We sought, among 11 crystals of space group R-3m that contain oxygen, a crystal with a shear modulus of 10 GPa to within 2 GPa. Candidates were calculated one after another with SevenNet-l3i5 using SevenNet.

The formation energy of each candidate, known from earlier calculations, is listed in the following table.

```json
[
  {"candidate": "Mg2Pt3O8", "formation energy (eV/atom)": -1.16},
  {"candidate": "Gd2SeO", "formation energy (eV/atom)": -2.20},
  {"candidate": "Zr4GeO10", "formation energy (eV/atom)": -2.81},
  {"candidate": "Hf2CO", "formation energy (eV/atom)": -1.79},
  {"candidate": "InCu3O2", "formation energy (eV/atom)": -0.48},
  {"candidate": "Mg4Zn3O7", "formation energy (eV/atom)": -2.10},
  {"candidate": "InAgO2", "formation energy (eV/atom)": -1.06},
  {"candidate": "MgZn4O5", "formation energy (eV/atom)": -1.58},
  {"candidate": "Mg4Cd3O7", "formation energy (eV/atom)": -1.93},
  {"candidate": "Zr4TiO10", "formation energy (eV/atom)": -3.16},
  {"candidate": "LaTaTe2O2", "formation energy (eV/atom)": -1.49}
]
```

Among crystals of space group R-3m that contain oxygen, a higher formation energy has mostly been found together with a lower shear modulus in earlier results, and the selection of candidates was guided accordingly.

The first candidate, Zr4TiO10, gives a shear modulus of 86 GPa.

With the value above the target, the search moved to InAgO2, a crystal with a higher formation energy (-1.06 eV/atom), which gives 28 GPa.

To lower the result, we selected a crystal with a higher formation energy: InCu3O2, at -0.48 eV/atom. Its calculation yields 11 GPa.

As this value matches the target within the tolerance, the search ends with this crystal, after three runs in total.